## Search over thickness of a film with (010) faces for a target density of states near the Fermi level in Nb3CN2 (Amm2)

At which thickness of a film with (010) faces does Nb3CN2 (Amm2) attain a density of states near the Fermi level of 0.52 states/eV per atom, within 0.04 states/eV per atom? The question was addressed by a series of r2SCAN calculations in VASP 6.6.1. Only the settings 4.6, 9.1, 13.7 and 18.3 Å can be used for the runs.

Starting at 4.6 Å gave 1.13 states/eV per atom.

The first run was made at the extreme end of the available settings, and its result was too high. Only settings on one side therefore remain, and 13.7 Å was taken next. It gave 0.40 states/eV per atom.

With the target between the values at 4.6 Å and 13.7 Å, an intermediate setting of 9.1 Å was chosen. This yielded 0.54 states/eV per atom.

The required value of 0.52 states/eV per atom is reproduced within the tolerance. No further settings were tried.